# Finding a crystal with a wanted ionisation energy among films with (110) faces

Which of 12 films with (110) faces has an ionisation energy of 6.47 eV, within 0.10 eV? We compute the ionisation energy one candidate at a time with PBEsol in Quantum ESPRESSO. The geometries come from an earlier PBE relaxation. From earlier calculations, the candidates have the following band gaps:

```
candidate      crystal structure                     film  band gap (eV)
In3SbP2(110)                   –  13 Å, Sb at the surface           0.34
SiGeO4(110)               C222_1                   15.2 Å           4.07
ScB2N3(110)                 C2/m                    7.6 Å           2.14
BP(110)                        –   10 Å, P at the surface           0.42
Ta2O5(110)                  Cmmm                   14.9 Å           2.29
Ga3Sb2As(110)                  –  13 Å, As at the surface           0.37
BSb(110)             zinc blende                    7.5 Å           0.17
GaSb(110)                      –  13 Å, Sb at the surface           0.37
SiO2(110)                    I-4                   18.8 Å           3.80
In2Se3(110)                 Imm2                   11.6 Å           1.19
Cd5Te3S2(110)                  –   12 Å, S at the surface           0.74
PbSe(110)              rock salt                   13.1 Å           0.90
```

For films with (110) faces, earlier results mostly pair a larger band gap with a higher ionisation energy, and this guides the search. For Cd5Te3S2(110), the first candidate, the result is 5.45 eV. Too low. Next is ScB2N3(110), with the larger band gap of 2.14 eV, giving 5.00 eV. The result for ScB2N3(110) went against the expected trend, so factors besides the band gap matter. The search goes on. Since the value is too low, we pick SiO2(110) with its larger band gap (3.80 eV) and obtain 8.12 eV. Since the value is too high, we pick Ta2O5(110) with its smaller band gap (2.29 eV) and obtain 6.52 eV. The result is within tolerance, so this is the crystal sought, and the search ends after four runs.